The aim is to find which of 11 crystals that contain potassium has a band gap of 10.5 eV, to within 0.1 eV. The band gap is calculated with mBJ in VASP, one candidate at a time. The structures used had previously been relaxed with r2SCAN. Each candidate is listed below together with its mean atomic mass, which is already known.

```
candidate	mean atomic mass (u)
K6Au2Si5Ge3 (Pm)	61.7
K2CuSbCl6 (Fm-3m)	47.6
K2AuSbCl6 (Fm-3m)	61.0
K2SnPbF6 (P4/mmm)	51.8
KBaTiNbO6 (F-43m)	41.3
K6Au2Si3Ge5 (Pm)	67.2
Rb2KAlF6 (Fm-3m)	35.1
KGeI3 (R3m)	98.5
KNbO3 (cubic perovskite)	36.0
K2AgSbCl6 (Fm-3m)	52.1
KTi2BiO6 (Fm-3m)	44.0
```

Earlier results for crystals that contain potassium show that those with a higher mean atomic mass mostly have a smaller band gap. This trend, which holds for crystals that contain potassium, guides the choice of candidates. First, K6Au2Si5Ge3 is calculated, giving a band gap of 1.2 eV. Too low, so the search moves to a lower mean atomic mass. Rb2KAlF6, at 35.1 u, yields 10.5 eV. This is the crystal sought, as its value is close enough to 10.5 eV.